### Finding the share of Ti replaced by Hf that gives ZrTi3O8 (C222) its wanted formation energy

The task: find the share of Ti replaced by Hf that gives ZrTi3O8 (C222) a formation energy of -3.53 eV/atom, within 0.02 eV/atom. We use PBE in VASP 6.6.1. The available runs use 0, 33.3, 66.7 and 100 %, and nothing lies in between.

The first run, at 66.7 %, gives -3.40 eV/atom. This is too high, and a single run does not show which way to go. A second run at 100 % gives -3.54 eV/atom. The search ends here, since the result matches -3.53 eV/atom within the tolerance.